The aim is to find the shear strain between [11-20] and [1-100] at which Ga2AsP (P3m1) has a minimum direct gap of 0.71 eV (tolerance 0.01 eV). Calculations were run with PBEsol in the unnamed plane-wave code. The available settings are limited to 0, +1.5, +3 and +4.5 %.

Run 1 is at 0 % and gives 0.83 eV. The first run used a setting at one end of the available range, and its value was too high. Only settings on one side therefore remain, and the next is +1.5 %, which gives 0.78 eV. Drawing a straight line through the last two results puts the target near +3.6 %. At +3 %, the nearest setting available, the value is 0.71 eV. As this is close enough to the target of 0.71 eV, no further runs were needed.